This section searches for the strain along [0001] under uniaxial stress that brings the band gap of Al3AsP2 (P3m1) to 1.235 eV, within 0.005 eV. All runs use PBEsol in VASP. Only the settings -1.5, -0.75, 0, +0.75 and +1.5 % are open to us for calculations.

The search starts at +0.75 %, where the result is 1.189 eV. Because the result is too low and one run gives no direction, we add a run at +1.5 %, which yields 1.158 eV. The last step goes in the wrong direction, so we try 0 %, on the other side. This gives 1.216 eV. Drawing a straight line through the last two results, we place the target at about -0.49 %. At -0.75 %, the nearest setting we can use, the result is 1.238 eV. The result falls within the tolerance, so no further run is needed.